The mean nearest-neighbour distance of TaSiC2 (P3m1) should reach 1.961 Å within 0.001 Å. The biaxial strain in the (0001) plane is varied to find the point. Method: PBEsol, program: GPAW. The available settings are -1.5, -1, -0.5 and 0 %. No others can be run.

First setting 0 %. The value comes out as 1.965 Å.

Current value: too high. Since stretching a crystal usually moves its atoms apart, the search moves toward -0.5 %. The run at -0.5 % gives 1.961 Å. The value is within the tolerance. The target was 1.961 Å. Runs made: two runs.